Tuning the band gap of ZnGeO3 (R3c) by adjusting the share of Ge replaced by Si

This search looks for the share of Ge replaced by Si that brings the band gap of ZnGeO3 (R3c) to 2.1 eV, with a tolerance of 0.1 eV, using PBEsol calculations run in the unnamed plane-wave code. The calculations are restricted to the following settings: 0, 25, 75 and 100 %.

The first run, at 75 %, gives 3.1 eV.

This is too high, and a single run does not show which way to go. A second run at 100 % gives 3.7 eV.

From a straight line through the latest two values, the target falls at roughly 33 %. Running the nearest setting, 25 %, gives 2.1 eV.

This is within the tolerance, and the search ends with three runs in total.